Protocol: finding a chosen volume per atom within a set of crystals that contain copper

Which of 14 crystals that contain copper has a volume per atom of 21.13 Å³, within 0.70 Å³? The volume per atom is calculated for one candidate at a time with PBEsol in VASP 6.6.1. The mean atomic mass of each candidate is already known and is listed below.

| candidate | mean atomic mass (u) |
|---|---|
| Al3CuPt (I4mm) | 68 |
| CoCuAu (P3m1) | 106 |
| TiCuMo (P4/nmm) | 69 |
| TlCuTe2 (P-4m2) | 131 |
| ZnCdCu4Ge2Te8 (C2) | 100 |
| Ti2AlCuO6 (R3) | 28 |
| CuRh2Se4 (spinel) | 84 |
| Sc2Nb2CuAu (Cm) | 89 |
| Cu4GeTe5 (R-3m) | 96 |
| FeCuP2O7 (C2) | 27 |
| In3CuSb2Se2 (P-4m2) | 101 |
| La4GaCuO8 (C2/m) | 58 |
| ZnCuSe2 (R3m) | 72 |
| CuBiTe2 (Pnma) | 132 |

Earlier results for crystals that contain copper show that those with a higher mean atomic mass mostly have a larger volume per atom. This guides the choice of the next candidate. Candidate 1 is FeCuP2O7, giving 10.81 Å³. Since the value is too low, the next crystal should have a higher mean atomic mass. The choice is ZnCuSe2, at 72 u, and it yields 21.02 Å³. This value satisfies the tolerance, and the search among the crystals stops with this one.